The aim of this part is to find the pressure at which the density of W2MoO9 (P4/mmm) reaches 6.209 g/cm³, to within 0.009 g/cm³, using r2SCAN calculations in VASP 6.6.1. Only the settings 0, 2, 4 and 8 GPa were available for the runs.

Starting at 0 GPa, the calculation returns 6.114 g/cm³. Physics gives a clear hint here: pressure raises the density. With the value too low, the next setting to try was 4 GPa, and it produced 6.210 g/cm³. Since this result lies within the tolerance, the search was complete after two runs.